At what biaxial strain in the (001) plane does the minimum direct gap of Ge3Sn5O8 (P4mm) reach 2.019 eV, within 0.010 eV? Calculations with HSE06@PBE in GPAW 26.7.0 answer this question. The structures used here come from an earlier relaxation with rev-vdW-DF2. Runs are possible at -2.4, -1.2, 0, +1.2 and +2.4 % and at no other setting.

We begin at 0 %. The result is 2.069 eV.

The first result is too high. A second run at +1.2 % is needed to see the trend, and it gives 2.016 eV.

With this result the target is met within the tolerance. In total the search took two runs.

An interpolation between the runs places the exact value of 2.019 eV near +1.13 %.